Crystals of space group P-6m2 that contain silicon: selection by density

This search looks for a crystal among 11 crystals of space group P-6m2 that contain silicon whose density comes to 7.3 g/cm³, to within 0.4 g/cm³. Each is calculated in turn with MACE-MPA-0 in MACE. The table lists the known mean atomic mass of each candidate.

| candidate | mean atomic mass (u) |
|---|---|
| Fe2SiGe | 53 |
| YMn6Si3Ge2Sn | 59 |
| NdMn6SiGe5 | 67 |
| NdCoAuSi3 | 81 |
| TiTa6SiC4 | 101 |
| YCo4Si | 59 |
| BaAlSi | 64 |
| HfTa6SiC4 | 112 |
| PdIrRu2Si2 | 93 |
| Si5Ge | 36 |
| ZrTa6SiC4 | 104 |

Earlier results for crystals of space group P-6m2 that contain silicon show that a higher mean atomic mass mostly comes with a higher density. This guides the choice of candidate.

Starting point YMn6Si3Ge2Sn, result 6.7 g/cm³. Result too low. Next candidate NdMn6SiGe5, mean atomic mass 67 u, higher than before. Result 7.5 g/cm³. The result is close enough to 7.3 g/cm³, so this crystal is the one. Search finished.